**Finding the pressure that gives ZnBe2Al2Ni (Pm) the wanted lattice parameter a**

The question addressed here is at which pressure the lattice parameter a of ZnBe2Al2Ni (Pm) reaches 5.2753 Å, within 0.0100 Å, and calculations with MACE at the MACE-MPA-0 level are used to answer it. In practice this question can only be addressed at 0, 4, 8 and 12 GPa, since these are the only settings at which runs are possible.

The first run, at 0 GPa, gives 5.5579 Å. The result so far was too high, and since pressure usually shortens the lattice parameters, the next run used 4 GPa, which gave 5.4420 Å. A straight line through the last two runs reaches the target at about 9.8 GPa, and the nearest available setting, 8 GPa, gives 5.3534 Å. Drawing a straight line through the last two points suggests roughly 11.5 GPa, so the run is made at the nearest setting, 12 GPa, which yields 5.2737 Å. With 5.2737 Å at 12 GPa, the target of 5.2753 Å is met after four runs.